Which of 9 crystals with the cubic perovskite structure has a maximum atomic spin moment of 3.0 μB, within 0.1 μB, is determined by calculating the maximum atomic spin moment for one candidate at a time with PBE in VASP. The density of states near the Fermi level of each candidate is known from earlier calculations and is listed below.

| candidate | DOS within 0.2 eV of the Fermi level (states/eV per atom) |
|---|---|
| CrPbO3 | 0.594 |
| LaFeTe3 | 1.421 |
| SrRuS3 | 0.695 |
| RuBiO3 | 0.731 |
| NdFeO3 | 1.698 |
| YFeTe3 | 1.393 |
| CaVO3 | 0.325 |
| GaFeO3 | 0.367 |
| ScFeTe3 | 1.549 |

Earlier results for crystals with the cubic perovskite structure show that those with a higher density of states near the Fermi level mostly have a larger maximum atomic spin moment. For crystals with the cubic perovskite structure, this is used to guide the choice. A value of 2.4 μB is calculated for the first candidate, GaFeO3. With the result too low, RuBiO3 is calculated next, as its density of states near the Fermi level of 0.731 states/eV per atom is higher. The value obtained is 0.8 μB. Contrary to the rule of thumb, the value for RuBiO3 lies further from the target. The density of states near the Fermi level is therefore not the only factor, and the search goes on. As the last value lies below the target, NdFeO3, with a higher density of states near the Fermi level of 1.698 states/eV per atom, follows. It yields 3.0 μB. This crystal is therefore the one sought, and the search ends after three runs.